## Adjusting biaxial strain in the (001) plane to reach a target elastic constant C33 for B2SbAs (P-4m2)

Question: at which biaxial strain in the (001) plane does the elastic constant C33 of B2SbAs (P-4m2) reach 231.1 GPa, within 2.0 GPa? Answered with PBEsol calculations in Quantum ESPRESSO. Only the settings 0, +1.2, +2.4 and +3.6 % are open for runs.

Initial setting +1.2 % gives 215.4 GPa. Below target. To find the direction, a second run at +2.4 %: 200.1 GPa. The last two points put the target near 0.0 % on a straight line. Run at 0 %, the nearest available, gives 231.3 GPa. This meets the target: 0 %, with 231.3 GPa.